## YScAl2N4 (Pmm2): setting the volume per atom through the choice of strain along [100] under uniaxial stress

The question is at which strain along [100] under uniaxial stress the volume per atom of YScAl2N4 (Pmm2) reaches 10.463 Å³, within 0.010 Å³. I approached it with PBEsol calculations in VASP. The available settings are limited to -4.5, -3, -1.5 and 0 %, so the answer has to be taken from among these.

At -4.5 %, the calculation gives 10.370 Å³.

Because stretching a crystal usually gives it more volume, and the current value is too low, the appropriate next step is -1.5 %. The run there gives 10.566 Å³.

Linearly, the target would be reached at about -3.1 %. The nearest setting available is -3 %, and it yields 10.469 Å³.

This meets the target within the tolerance. The search is complete after three runs.